Search among silver-doped crystals for a given change in volume per atom

Among 12 silver-doped crystals, the search looks for a change in volume per atom of 2.48 %, within 0.20 %. Each candidate is calculated in turn with r2SCAN in GPAW 26.7.0. The table lists the distance to the site's neighbours of every candidate, taken from earlier calculations.

| candidate | crystal structure | defect | mean distance to neighbours (Å) |
|---|---|---|---|
| Al2Pt | antifluorite | Ag-doped, cell of 24 atoms | 2.6383 |
| ZnTe | zinc blende | Ag-doped, cell of 32 atoms | 2.7299 |
| MgAl2C2 | P-3m1 | Ag-doped, cell of 45 atoms | 2.6926 |
| Na2LiAlH6 | Fm-3m | Ag-doped, cell of 40 atoms | 1.9574 |
| LiBr | wurtzite | Ag-doped, cell of 36 atoms | 2.7030 |
| CdAs2 | I4_122 | Ag-doped, cell of 24 atoms | 2.6633 |
| Cu | fcc | Ag-doped, cell of 27 atoms | 2.5976 |
| HfCu2Te3 | C2/m | Ag-doped, cell of 24 atoms | 2.8598 |
| Si3GeO8 | Cmmm | Ag-doped, cell of 24 atoms | 1.9988 |
| SiC | P6_3mc | Ag-doped, cell of 32 atoms | 2.1365 |
| LiAl2Pd | Heusler | Ag-doped, cell of 32 atoms | 2.6755 |
| Si3SnO8 | Cmmm | Ag-doped, cell of 24 atoms | 2.0297 |

Earlier results for silver-doped crystals show that those with a larger distance to the site's neighbours mostly have a smaller change in volume per atom. This guides the choice here. First: Ag-doped HfCu2Te3, with a change in volume per atom of 1.49 %. To bring the value up, Ag-doped ZnTe follows, whose distance to the site's neighbours of 2.7299 Å is smaller. Result: 0.45 %. This runs against the rule of thumb: Ag-doped ZnTe lands further from the target. Distance to the site's neighbours is not the only factor. To bring the value up, Ag-doped Cu follows, whose distance to the site's neighbours of 2.5976 Å is smaller. Result: 1.98 %. Below the target. A smaller distance to the site's neighbours is tried with Ag-doped SiC (2.1365 Å), which gives 2.56 %. With this result the search is complete: this crystal meets 2.48 %.